The question is which of 14 crystals of space group R3m that contain nitrogen reaches a band gap of 2.2 eV within 0.1 eV. Each candidate gets its own LDA calculation in Quantum ESPRESSO 7.5. Before these calculations I relaxed the structures with PBEsol.

For each candidate the table gives the known mean atomic mass.

| candidate | mean atomic mass (u) |
|---|---|
| AlBPN | 21 |
| La2ScAlN4 | 51 |
| NaCNO | 16 |
| BaSrBrN | 80 |
| Ni3Sn2IN | 79 |
| Ge2SnN4 | 46 |
| GaIn4N5 | 60 |
| ScAlN2 | 25 |
| GaInN2 | 53 |
| Al2In3P4N | 54 |
| ZrSi2N4 | 29 |
| YSc2In2N5 | 48 |
| HfSiCN | 58 |
| ZnSnN2 | 53 |

I rely on a trend seen in earlier results for crystals of space group R3m that contain nitrogen: those with a higher mean atomic mass mostly have a smaller band gap.

Starting with Ge2SnN4, I obtain a band gap of 1.0 eV. The result is too low. Next is ZrSi2N4, whose mean atomic mass is lower at 29 u, and it gives 2.2 eV. The result is close enough to 2.2 eV, which makes this the crystal I was after.